Calculations with LDA in FLEUR MaX-R8.1 are made, one candidate after another, to find which of 11 crystals that contain beryllium reaches a minimum direct gap of 1.434 eV within 0.300 eV. These calculations start from structures that had been relaxed with r2SCAN. Each candidate is listed below with its mean atomic mass, a quantity already known:

| candidate | mean atomic mass (u) |
|---|---|
| BeO (P4_2/mnm) | 12.5 |
| BeO (rock salt) | 12.5 |
| CaBe2As2 (P-3m1) | 41.6 |
| BeAg2SnS4 (I-4) | 59.0 |
| Zn2BeSeS2 (P3m1) | 47.1 |
| BeAg2SnS4 (I-42m) | 59.0 |
| Be2TeSe (P-4m2) | 56.1 |
| ZnBeSe2 (Pmc2_1) | 58.1 |
| BeSe (wurtzite) | 44.0 |
| BeCd3S4 (I-42m) | 59.3 |
| BeSe (NiAs type) | 44.0 |

The choice follows a trend seen in earlier results for crystals that contain beryllium, in which a higher mean atomic mass mostly goes with a smaller minimum direct gap. The search begins with BeO (P4_2/mnm). Its minimum direct gap is calculated to be 7.153 eV. A higher mean atomic mass is called for, as the last value was too high. For Zn2BeSeS2, with a mean atomic mass of 47.1 u, the calculation gives 1.778 eV. Since the value is too high, Be2TeSe is calculated next, its mean atomic mass (56.1 u) being higher. The result is 1.763 eV. Being too high, this result points to a crystal with a higher mean atomic mass. The choice falls on ZnBeSe2 (58.1 u), which yields 2.150 eV. The result for ZnBeSe2 moved away from the target, contrary to the rule of thumb. The mean atomic mass is therefore not the only factor, and the search continues. As the result exceeds the target, the next candidate should have a higher mean atomic mass. BeCd3S4, with 59.3 u, gives 1.444 eV. Since this result is within the tolerance, the crystal in question is the one looked for.